Candidates come from a set of 16 crystals that contain copper, and AM05 calculations in SIESTA give the formation energy of each in turn until one reaches -0.78 eV/atom, within 0.09 eV/atom. For all candidates, the mean atomic mass is available beforehand, as listed below.

| candidate | structure | mean atomic mass (u) |
|---|---|---|
| TiNbCu6 | Pmm2 | 65.3 |
| CuPbO2 | P4/mmm | 75.7 |
| NaCu4S4 | P-3m1 | 45.0 |
| CdCu2SnTe4 | I-42m | 108.6 |
| HfCuPbO4 | I4mm | 73.3 |
| Cu2AgGe | Heusler | 76.9 |
| TiCdCu2Te4 | I-42m | 99.7 |
| Cu3Pt2 | P-3m1 | 116.2 |
| SrCu2S2 | I4/mmm | 55.8 |
| K2FeCuF6 | P4/mmm | 31.2 |
| KLi2CuO2 | I4mm | 24.8 |
| LaCuSeO | P4/nmm | 74.4 |
| Cu4SiGeS6 | P1 | 45.6 |
| Ti2CuRu | P4mm | 65.1 |
| Cd2CuAuPb2 | F222 | 150.0 |
| NaLi2CuO2 | I4mm | 22.1 |

Among crystals that contain copper, a higher mean atomic mass mostly goes with a higher formation energy, according to earlier results. The search uses this to choose among the candidates.

The first candidate is HfCuPbO4, with a formation energy of -1.85 eV/atom.

This is too low, so the next candidate has a higher mean atomic mass: Cu3Pt2, at 116.2 u. It gives 0.24 eV/atom.

The last two results suggest, by a linear estimate, a mean atomic mass of about 95.3 u, so the next candidate is TiCdCu2Te4 (99.7 u). Its result is -0.15 eV/atom.

A straight line through the last two results puts the target at a mean atomic mass of about 73.0 u. Of the remaining candidates, LaCuSeO comes nearest (74.4 u) and gives -2.06 eV/atom.

We next calculate Cu2AgGe, whose mean atomic mass of 76.9 u lies nearest to the estimate of about 91.4 u from a straight line through the last two results. It gives 0.09 eV/atom.

This is too high, so the next candidate has a lower mean atomic mass: CuPbO2, at 75.7 u. It gives -0.79 eV/atom.

This crystal matches the target of -0.78 eV/atom, so no further candidate is needed.